The task is to find the biaxial strain in the (100) plane at which the density of TiTaMo2 (Imm2) reaches 10.429 g/cm³, within 0.020 g/cm³. Each run is an EAM calculation in LAMMPS 22 Jul 2025. Runs are available only at the following settings: 0, +1, +2 and +3 %.

Starting at 0 %, the run returns 10.536 g/cm³. It is known that stretching a crystal usually lowers its density. As the value so far is too high, +2 % is the appropriate next setting. It yields 10.322 g/cm³. Drawing a straight line through the last two results puts the target near +1.0 %. The next run uses +1 % and gives 10.429 g/cm³. This is within the tolerance of the target, and the search ends after three runs.